A minimum direct gap of 0.87 eV, within 0.20 eV, was sought among 12 crystals that contain magnesium by calculating one candidate at a time with TPSS in VASP 6.6.1. Before the present calculations, all structures had been relaxed using PBEsol. The candidates are listed below together with their known mean atomic mass.

```
candidate	structure	mean atomic mass (u)
CaMgC2O6	R-3	18.44
MgPbO2	Amm2	65.88
Mg3Cd2O5	I4/mmm	37.77
MgZnO2	R3m	30.42
Mg3Cd2Te2Se3	R3m	78.98
BaNa2MgP2O8	P-3m1	28.40
KMgAs	P6_3mc	46.11
Sr2MgWO6	I4/m	47.94
MgGeN2	R3m	31.24
Mg5Cd3S8	Cmm2	44.70
MgMoO4	I4_1/amd	30.71
Mg2ZrTiO6	Pmm2	28.37
```

Among crystals that contain magnesium, a higher mean atomic mass has been found in earlier results to go mostly with a smaller minimum direct gap, and the choice of candidates was guided accordingly. First, CaMgC2O6 was calculated, yielding a minimum direct gap of 5.76 eV. This result is too high, so a candidate with a higher mean atomic mass was taken next: MgPbO2, with a mean atomic mass of 65.88 u. It gave 1.25 eV. Too high a result led to the choice of a crystal with a higher mean atomic mass, namely Mg3Cd2Te2Se3 (78.98 u), which yielded 0.78 eV. Since the result corresponds to the target of 0.87 eV, this crystal was taken as the one sought.